The pressure at which the band gap of TiWO5 (I4mm) equals 0.91 eV within 0.01 eV is sought. Calculations are carried out with PBEsol in SIESTA. Only the settings 0, 5, 10 and 20 GPa are available for runs.

At 0 GPa, a value of 0.62 eV is obtained in the first run. The first run was made at the extreme setting of the range, and the value obtained there was too low. Only settings on one side remain, so 10 GPa is run next. It gives 0.79 eV.

A straight line through the last two runs reaches the target at about 17.1 GPa. The nearest available setting, 20 GPa, is used next and gives 0.91 eV. The target is met at 20 GPa, where the value is 0.91 eV. The search required three runs.